At which biaxial strain in the (0001) plane does SiSe2 (CdI2 type) attain an effective hole mass of 0.362 mₑ, within 0.003 mₑ? LDA (VWN) calculations in FLEUR address this. Before the present calculations, each structure was relaxed with HSE06+D3. The accessible settings are limited to 0, +0.75, +1.5 and +2.25 %.

The first run, at 0 %, gives 0.355 mₑ. Starting from the outermost setting produced a result that was too low. This leaves one side of the range, and +1.5 % is tried next, giving 0.379 mₑ.

Linear estimation from the last two points suggests about +0.44 %, so +0.75 % is run next, yielding 0.363 mₑ. This value is within the tolerance, and the search stops here after three runs.